The candidates are 11 films with (11-20) faces that contain ruthenium, and the target is a surface energy of 2.530 J/m², within 0.080 J/m². Calculations with PBE in Quantum ESPRESSO 7.5 treat them one at a time. The table below lists the mean nearest-neighbour distance of every candidate, taken from earlier calculations.

| candidate | crystal structure | film | mean nearest-neighbour distance (Å) |
|---|---|---|---|
| RuMoN2(11-20) | P6_3/mmc | 4.3 Å | 2.04 |
| RuMo(11-20) | WC type | 9.7 Å | 2.61 |
| PdRuSi4(11-20) | R-3m | 8.1 Å | 2.43 |
| NiRu(11-20) | R-3m | 7.9 Å | 2.49 |
| Ru(11-20) | hcp | 4.1 Å | 2.48 |
| CuRu3(11-20) | P-6m2 | 5.4 Å | 2.54 |
| ZrRuN2(11-20) | R-3m | 5.0 Å | 2.14 |
| CoNiRu(11-20) | P3m1 | 5.2 Å | 2.42 |
| RhRu(11-20) | R-3m | 8.1 Å | 2.57 |
| NaRuO2(11-20) | R-3m | 4.7 Å | 2.06 |
| IrRu(11-20) | WC type | 8.2 Å | 2.59 |

Among films with (11-20) faces that contain ruthenium, a larger mean nearest-neighbour distance mostly goes with a higher surface energy, according to earlier results. The search uses this trend to pick the next candidate.

For CuRu3(11-20), the first candidate, the result is 2.834 J/m². With the result above the target, the search moves to a smaller mean nearest-neighbour distance and takes PdRuSi4(11-20) (2.43 Å), which gives 1.131 J/m². Following a straight line through the two latest results, the target lies at a mean nearest-neighbour distance near 2.52 Å, so NiRu(11-20) (2.49 Å), the nearest remaining candidate, is tried and gives 2.503 J/m². This crystal meets the target of 2.530 J/m², so the search ends after three runs.